At which pressure does AlAgS2 (I-42d) reach a minimum direct gap of 3.271 eV, within 0.006 eV? We answer this with HSE06 calculations in VASP. The available settings are 0, 1, 2 and 3 GPa, and runs are limited to these.

Starting at 0 GPa, the calculation yields 3.180 eV. Since the opening run used a limiting setting and its value was too low, only one side is left to try. Running 2 GPa next gives 3.268 eV. That is close enough to the target of 3.271 eV, and the search stops here.